Searching among crystals of space group P-31m for a target elastic constant C13

The target is an elastic constant C13 of 50.87 GPa, within 6.00 GPa, among 9 crystals of space group P-31m. Calculations with MACE-MPA-0 in MACE 0.3.16 were done for one candidate at a time.

The formation energy of each candidate is already known from earlier calculations and is listed in the table below.

| candidate | formation energy (eV/atom) |
|---|---|
| LiScPb2O6 | −1.726 |
| Ta2N | −0.907 |
| V6PN2 | −0.731 |
| LiInPb2O6 | −1.257 |
| CaRu2O6 | −1.567 |
| Cr2N | −0.423 |
| Ta2C | −0.587 |
| LiAlPb2O6 | −1.505 |
| LiGaPb2O6 | −1.258 |

Among crystals of space group P-31m, previous results show that the elastic constant C13 is mostly higher where the formation energy is higher, so the choice was guided by the formation energy.

First, V6PN2 was calculated, and the result is 171.09 GPa. The value is above the target, so the next candidate has a lower formation energy. This is CaRu2O6 (−1.567 eV/atom), which gives 41.18 GPa. The last two results give a linear estimate of about −1.505 eV/atom for the formation energy. Among those left, LiAlPb2O6 comes nearest at −1.505 eV/atom, and its result is 64.10 GPa. The search therefore ended without a match. On the basis of the results so far and the rule guiding the search, the crystal being sought should have a formation energy between −1.567 eV/atom and −1.505 eV/atom, yet none of the untried candidates falls within that range. The closest result was that of CaRu2O6, at 41.18 GPa.